For CdGa2Te4 (I-4), the shortest interatomic distance is to reach 2.601 Å, within 0.005 Å. The pressure needed for this is found with PBEsol calculations in the unnamed plane-wave code. Runs are available only at 0, 0.9, 2.1, 4.5 and 9 GPa.

Starting at 9 GPa, the value is 2.538 Å. So far the value is too low. It is known that pressure usually brings the atoms closer together. The search therefore moves to 4.5 GPa, which gives 2.576 Å. A linear estimate from the last two runs puts the target near 1.54 GPa. The closest available setting is 2.1 GPa, which gives 2.602 Å. That is within the tolerance, so no further run is needed.